For Pt (hcp), the strain along [0001] under uniaxial stress is varied until the density is within 0.01 g/cm³ of 21.41 g/cm³. All runs use EAM in LAMMPS. Runs exist for -1.5, -0.75, 0, +0.75 and +1.5 % only. Other settings are not covered.

A first calculation at 0 % gives 21.49 g/cm³. The current value is too high. Since stretching a crystal usually lowers its density, the next setting is +1.5 %, which gives 21.41 g/cm³. That lies within the tolerance, so no further runs are made.